This exercise finds the biaxial strain in the (001) plane giving Bi5SbTe5Se4 (Cm) a band gap of 0.21 eV, within 0.01 eV. All runs are PBE+D3 calculations in SIESTA. Before the calculations, each structure was relaxed using PBE+D3(BJ). The calculations can be set up for the following settings and no others: -2.4, -1.2, 0 and +1.2 %.

The search begins at -1.2 %, with a result of 0.27 eV. This is too high, and one run does not show which way to go. A second run at +1.2 % gives 0.15 eV. The linear estimate from the last two runs is about 0.0 %. We use the closest setting, 0 %, and get 0.21 eV. The deviation from the target of 0.21 eV is within the tolerance, so no further runs are needed.

The table gives each of these runs in the order in which they were carried out.

| strain (%) | band gap (eV) |
|---|---|
| -1.2 | 0.27 |
| 1.2 | 0.15 |
| 0 | 0.21 |